For TaNbB2 (Amm2), the share of B replaced by Cl giving a density of states near the Fermi level of 0.422 states/eV per atom within 0.010 states/eV per atom is sought by calculation (PBE, CP2K 2026.2). Structures: relaxed with PBEsol before these calculations. Available settings for the runs: 0, 7.14, 12.5 and 25 %. No other values can be run.

First run at 0 %: 0.217 states/eV per atom. The starting setting was the end of the available range, and its value was too low. The search can move in one direction only. Next: 12.5 %, giving 0.387 states/eV per atom. Not yet far enough. Continuing in the same direction to 25 % gives 0.418 states/eV per atom. That meets the target 0.422 states/eV per atom within tolerance. Search stopped after three runs.